Calculations with r2SCAN, performed in GPAW, are used to determine the pressure at which PdTe2 (CdI2 type) attains a density of 8.918 g/cm³, within 0.040 g/cm³. No settings other than 0, 2, 4 and 8 GPa are accessible to calculation.

The initial run is made at 0 GPa and gives 8.048 g/cm³. At this stage the result was too low. It is known that pressure raises the density. Accordingly, the search moved to 4 GPa, where the calculated value was 8.558 g/cm³. A linear estimate from the last two runs places the target near 6.8 GPa. The closest available setting is 8 GPa, which gives 8.924 g/cm³. This result lies within the tolerance, and the search ended.